The question addressed here is at which biaxial strain in the (100) plane the volume per atom of Sr2HfRuO6 (I4/m) comes to 12.968 Å³ within 0.030 Å³. Calculations with PBEsol in VASP provide the answer. Runs can be carried out at -2, -1, 0, +1 and +2 %, and at no other setting.

At 0 %, the initial run gives 12.675 Å³.

It is known that stretching a crystal usually gives it more volume. As the result so far is too low, the search moves to +2 %, where the value is 12.964 Å³.

This satisfies the tolerance, which concludes the search.